# Biaxial strain in the (010) plane required for a target minimum direct gap in TaVO5 (Pmn2_1)

The aim is to find the biaxial strain in the (010) plane at which the minimum direct gap of TaVO5 (Pmn2_1) reaches 4.050 eV, within 0.010 eV. This is determined from PBE0+D3(BJ) calculations in the unnamed plane-wave code. The crystal structures were relaxed with PBE before these calculations. No runs can be made at settings other than -0.8, 0, +0.8 and +1.6 %.

A first run at 0 % yields 4.122 eV. The result lies above the target. With only one run the trend is unknown, so +0.8 % is tried next and gives 4.048 eV. This run is within the tolerance. No further settings are tried. Interpolated between the runs, the setting for exactly 4.050 eV is about +0.778 %.